Finding the biaxial strain in the (010) plane at which Si2GeO6 (C222) reaches a target band gap

Calculations with PBEsol in GPAW 26.7.0 are used to find the biaxial strain in the (010) plane at which the band gap of Si2GeO6 (C222) equals 4.303 eV to within 0.007 eV. Within this work, runs are possible at -1.6, -0.8, 0, +0.8 and +1.6 % and at no other settings.

At 0 %, the first run yields 4.410 eV. This is too high, and a single run does not show which way to go, so a second run is made at +0.8 %. It gives 4.363 eV. According to a linear estimate from the last two runs, the target lies near +1.82 %. The closest available setting, +1.6 %, gives 4.301 eV. Here the tolerance is met, and the search stops after three runs in total.